## Which pressure gives HfSn3S8 (P-4m2) the lattice parameter c we want

Using r2SCAN+D3(BJ) in the unnamed code, we look for the pressure at which HfSn3S8 (P-4m2) reaches a lattice parameter c of 14.004 Å, allowing 0.060 Å either way. The available settings are 0, 1.5, 3, 4.5 and 6 GPa, and no others can be run.

Starting at 0 GPa, we get 15.054 Å. The value so far is too high. Since pressure usually shortens the lattice parameters, the next setting to try is 3 GPa, and it gives 14.262 Å. The last two runs, joined by a straight line, point to about 4.0 GPa. So we take 4.5 GPa, the closest available setting, which gives 14.042 Å. That lands within the tolerance, so we are done after three runs.

For reference, this is the full list of runs, oldest first:

| pressure (GPa) | c (Å) |
|---|---|
| 0 | 15.054 |
| 3 | 14.262 |
| 4.5 | 14.042 |